The biaxial strain in the (001) plane is varied until the minimum direct gap of WMo3O12 (Pm) lies within 0.009 eV of 2.391 eV. The minimum direct gap is obtained with rVV10 in the unnamed code. Only the settings 0, +0.5, +1 and +1.5 % are available for calculation.

A first calculation at 0 % gives 2.328 eV. At the starting setting, which lies at one end of the range, the value came out too low. All remaining candidates lie on one side of this setting. Of these, +1 % was run next. Its result is 2.456 eV. A straight line through the last two runs reaches the target at about +0.49 %. The nearest available setting is +0.5 %, which gives 2.394 eV. This result matches the target of 2.391 eV within the tolerance. The search ends here, after three runs.